The question addressed here is what strain along [0001] under uniaxial stress gives CdTe (wurtzite) a volume per atom of 35.278 Å³, to within 0.010 Å³. Each step is a calculation with r2SCAN, carried out in the unnamed plane-wave code. The available settings are limited to -1, -0.5, 0, +0.5 and +1 %.

The search begins at +0.5 %, which yields 35.357 Å³. The current value is too high, and stretching a crystal usually gives it more volume. The search therefore continued with -0.5 %, which produced 35.208 Å³. A straight line through the last two runs reaches the target at about -0.03 %. The nearest available setting is 0 %, which gives 35.281 Å³. This is within the tolerance of the target, so the search ends here.

For reference, the runs are summarised below in the order in which they were performed.

```
strain (%),volume per atom (Å³)
0.5,35.357
-0.5,35.208
0,35.281
```